**Screening crystals of space group P4/mmm that contain chlorine by density**

This search goes through 12 crystals of space group P4/mmm that contain chlorine one at a time, calculating the density with PBE in the unnamed plane-wave code, until one reaches 3.82 g/cm³ within 0.20 g/cm³. For all candidates the mean atomic mass is already available:

| candidate | mean atomic mass (u) |
|---|---|
| GeCl5 | 41.65 |
| WTe3Cl2 | 106.26 |
| CsCdCl2 | 79.06 |
| Al5Cl2 | 29.40 |
| ZnInCl4 | 53.67 |
| NbCl | 64.18 |
| CaCl | 37.76 |
| RbCl2 | 52.12 |
| Si2Cl | 30.54 |
| LaTlCl4 | 80.85 |
| WCl | 109.65 |
| TiCl2F | 34.44 |

The choice is guided by earlier results for crystals of space group P4/mmm that contain chlorine: in these, a higher mean atomic mass usually comes with a higher density.

The first candidate is LaTlCl4, with a density of 4.35 g/cm³.

Too high. A lower mean atomic mass should help, so CsCdCl2 (79.06 u) comes next, giving 4.29 g/cm³.

The result is above the target, so we moved to NbCl, whose mean atomic mass is lower at 64.18 u. It gives 6.50 g/cm³.

NbCl does not follow the rule of thumb: its result lies further from the target, so the mean atomic mass alone is not enough. We continued. As the result exceeds the target, we turn to a crystal with a lower mean atomic mass, namely Si2Cl (30.54 u), which yields 2.35 g/cm³.

A linear estimate from the last two points suggests a mean atomic mass near 42.46 u. The closest remaining candidate is GeCl5, at 41.65 u, giving 2.50 g/cm³.

The value is too low, so the next candidate, ZnInCl4, has a higher mean atomic mass (53.67 u). It yields 3.77 g/cm³.

This crystal matches the target of 3.82 g/cm³, and the search stops.